Which pressure gives Sb2Te3 (C2/m) the lattice parameter a we want?

At which pressure does the lattice parameter a of Sb2Te3 (C2/m) reach 15.2068 Å, within 0.0100 Å? I answer this with PBE+D3(BJ) calculations in CP2K. You can choose among 0, 0.5, 1, 1.5 and 2 GPa, since these are the settings at which runs can be done.

I begin with 0 GPa, which yields 15.4453 Å.

The current result is too high. I use the fact that pressure usually shortens the lattice parameters to choose the side, and run 1 GPa. The result is 15.3295 Å.

I fit a straight line to the last two runs and read off about 2.06 GPa. The run at 2 GPa, the nearest available setting, gives 15.2097 Å.

The result lies within the tolerance, so I am done after three runs.

The table below lists all the runs I have just described, in the order in which I made them.

\begin{tabular}{lr}
\hline
pressure (GPa) & a (Å) \\
\hline
0 & 15.4453 \\
1 & 15.3295 \\
2 & 15.2097 \\
\hline
\end{tabular}